## Films that contain gallium screened for a target surface energy

Among 13 films that contain gallium, the task is to find one with a surface energy of 1.37 J/m², within 0.04 J/m². The surface energy is calculated with MACE-MPA-0+D3(BJ) in MACE 0.3.16, one candidate at a time.

The following table gives the mean nearest-neighbour distance of the candidates, based on earlier calculations.

```
candidate          crystal structure    film  mean nearest-neighbour distance (Å)
Ga3B2SbAs4(11-20)                R3m   7.7 Å                               2.2648
GaInN2(11-20)                    R3m  10.2 Å                               1.9665
Ga5AsP4(010)                      Cm   3.9 Å                               2.3198
Al4GaP5(100)                   I-4m2   7.8 Å                               2.3246
Al2Ga2SiO8(001)                 C2/m  22.4 Å                               1.7883
GaBiO3(001)                     C2/m  13.8 Å                               2.0413
GaIn2P3(11-20)                  P3m1   8.1 Å                               2.4340
LaGaO3(11-20)                   R-3c  11.1 Å                               2.0369
Al2GaN3(010)                    Imm2  18.7 Å                               1.8811
GaP(11-20)                  wurtzite   7.8 Å                               2.3297
Ga4InAs2P3(11-20)                R3m   6.0 Å                               2.3804
GaAlP2(100)                   Pmn2_1   5.8 Å                               2.3185
Ga2GeS(110)                    I-42d  15.8 Å                               2.3964
```

The selection is guided by a trend seen in earlier results for films that contain gallium: a larger mean nearest-neighbour distance mostly comes with a lower surface energy.

1. Starting with GaBiO3(001), the calculated surface energy is 0.70 J/m².
2. The result is below the target. We therefore move to a crystal with a smaller mean nearest-neighbour distance, namely Al2GaN3(010) (1.8811 Å), which gives 2.59 J/m².
3. From the last two results, a straight line reaches the target at a mean nearest-neighbour distance of roughly 1.9845 Å. The remaining candidate closest to this is GaInN2(11-20), at 1.9665 Å, and it gives 1.51 J/m².
4. A linear estimate from the last two results places the target near a mean nearest-neighbour distance of 1.9776 Å. The closest remaining candidate is LaGaO3(11-20) (2.0369 Å), which gives 1.36 J/m².

This is the crystal the search was looking for.